The question is at which biaxial strain in the (0001) plane the density of AlInO3 (R3c) comes to 6.48 g/cm³, within 0.02 g/cm³. The runs use LDA in CP2K. Runs are possible only at -2, -1, 0, +1 and +2 %.

The first run, at 0 %, gives 6.33 g/cm³. Result so far: too low. From physics, stretching a crystal usually lowers its density. The search therefore continues with −2 %, which gives 6.49 g/cm³. This is within the tolerance. The search ends.